**The strain along [1-100] under uniaxial stress that gives Si (P6_3/mmc) a chosen transverse strain**

The task is to find a strain along [1-100] under uniaxial stress for Si (P6_3/mmc). At that strain along [1-100] under uniaxial stress, the transverse strain should be 0.11 %, within 0.02 %. Calculations with SCC-DFTB in DFTB+ 25.1 answer this. The settings at which a calculation may be performed are restricted to -1, -0.5, +0.5 and +1 %.

The first run is at -1 %. It gives 0.22 %. So far the result was too high. It is known that a crystal that is stretched in one direction usually shrinks across it. That pointed to +0.5 % as the next setting. The run gave -0.11 %. A linear estimate from the last two runs points to about -0.50 %. The run at -0.5 % is the nearest possible. Its value is 0.11 %. The target is met within the tolerance. That ends the search after three runs.